**Finding, among crystals of space group I-4, a crystal that meets a required shear modulus**

The question here is which of 9 crystals of space group I-4 has a shear modulus of 24.08 GPa, within 3.00 GPa. The shear modulus is calculated with SevenNet-l3i5+D3(BJ) in SevenNet, for one candidate at a time.

Previous calculations have already established the volume per atom of the candidates, and these values are listed here.

```
candidate   volume per atom (Å³)
AlGaAg2S4                 21.105
ZrHfGe2O8                 10.539
InCu2BSe4                 20.459
Ge5SnN8                   12.020
Hf2SiGeO8                 10.062
AlInCu2Te4                28.274
AlNO4                     11.126
GaIn4P5                   24.372
SiGeSn2O8                 10.252
```

Earlier results for crystals of space group I-4 show that those with a larger volume per atom mostly have a lower shear modulus. This guides the choice among the candidates.

1. A first calculation, for AlGaAg2S4, gives 14.19 GPa.
2. The value is below the target, and the next candidate is therefore InCu2BSe4, whose volume per atom of 20.459 Å³ is smaller. Its result is 21.12 GPa.

The value lies within the tolerance, so this is the crystal the search was meant to find.